The question here is at which pressure the mean nearest-neighbour distance of Na2HgO2 (I4/mmm) reaches 2.13 Å, within 0.01 Å. Calculations with rev-vdW-DF2 in CP2K are used to answer it. Calculations can be run only at the following settings: 0, 2.5, 5 and 7.5 GPa.

The search begins at 0 GPa. The result is 2.15 Å. So far the result is too high. It is known that pressure usually brings the atoms closer together, and this points to 5 GPa as the next setting. That run gives 2.11 Å. From the last two runs, a linear estimate places the target near 2.5 GPa. The run at 2.5 GPa, the nearest available setting, gives 2.13 Å. With this result inside the tolerance, the search for 2.13 Å is complete after three runs.